# The volume per atom of GePb3S4 (P4/mmm) as a function of pressure

At which pressure the volume per atom of GePb3S4 (P4/mmm) reaches 24.27 Å³, within 0.06 Å³, is determined below by a series of r2SCAN calculations in VASP 6.6.1. The available runs are restricted to the settings 0, 1, 2 and 3 GPa.

A first calculation at 0 GPa gives 25.01 Å³.

It is known that pressure lowers the volume per atom. With the present value too high, the appropriate next setting is 1 GPa, and it gives 24.62 Å³.

From the last two runs, a linear estimate puts the target at approximately 1.9 GPa. The next run is therefore at 2 GPa, the nearest setting available, and gives 24.25 Å³.

This meets the target within the tolerance, and the search is concluded.